# Finding a crystal of the right bulk modulus among crystals of three elements

We search 9 crystals of three elements for a bulk modulus of 63 GPa, within 6 GPa, calculating one candidate at a time with PET-OMat-S in UPET. Earlier calculations provide the volume per atom for each of the candidates, which we collect in the table below.

| candidate | volume per atom (Å³) |
|---|---|
| Co2NiAg (Pmm2) | 12.65 |
| W2TeO9 (P4/mmm) | 14.24 |
| HfSn3C4 (P-43m) | 16.48 |
| TiNbN (P3m1) | 13.17 |
| MnCrTe2 (P4/mmm) | 23.64 |
| Cu5AuSn6 (P-3m1) | 20.11 |
| TaMnB2 (Amm2) | 10.04 |
| Li6CoSb2 (P-62m) | 17.95 |
| TaNb3Si8 (C222) | 14.80 |

Among crystals of three elements, a larger volume per atom has mostly gone together with a lower bulk modulus in earlier results. This trend, which we apply only within crystals of three elements, guides our choice.

For the first candidate, HfSn3C4, the calculation gives 124 GPa. The result is too high, so we pick Cu5AuSn6, which has a larger volume per atom of 20.11 Å³. Its calculation gives 72 GPa. Since the result is above the target, we turn to a crystal with a larger volume per atom, namely MnCrTe2 (23.64 Å³). It gives 51 GPa. After three runs, the search stops without finding the crystal it was meant to find. The rule behind the search and the values obtained so far place the wanted volume per atom between 20.11 Å³ and 23.64 Å³, but no remaining candidate has a volume per atom in that range. Of the crystals computed, Cu5AuSn6 came closest, with 72 GPa.